The task is to identify which of 8 crystals of space group Immm that contain oxygen has a band gap of 2.28 eV within 0.10 eV. Candidates are calculated one after another with r2SCAN+rVV10, using VASP.

Earlier calculations provide the volume per atom of every candidate, as summarised in the table below.

```
candidate  volume per atom (Å³)
Hf2GeSnO8                11.513
CuBiO2                   16.216
SiGe3O8                   8.968
SiSnPb2O8                11.852
Ag2PdO2                  13.406
Hf2SiSnO8                11.075
Li2PdO2                  10.225
SiGe2SnO8                 9.605
```

For crystals of space group Immm that contain oxygen, a larger volume per atom has been found in earlier results to go mostly with a smaller band gap, and the selection was guided accordingly. A first calculation is performed for Hf2SiSnO8 and yields a band gap of 2.77 eV. As the value exceeds the target, a candidate with a larger volume per atom is chosen, namely SiSnPb2O8 (11.852 Å³), which yields 0.40 eV. A straight line through the last two results places the target at a volume per atom of about 11.236 Å³. Of the remaining candidates, Hf2GeSnO8 (11.513 Å³) comes closest and gives 2.71 eV. A volume per atom between 11.513 Å³ and 11.852 Å³ is indicated by the search rule together with the results obtained so far. Since no untried candidate has a volume per atom within these bounds, no further calculations were carried out. The closest result, 2.71 eV, was obtained for Hf2GeSnO8.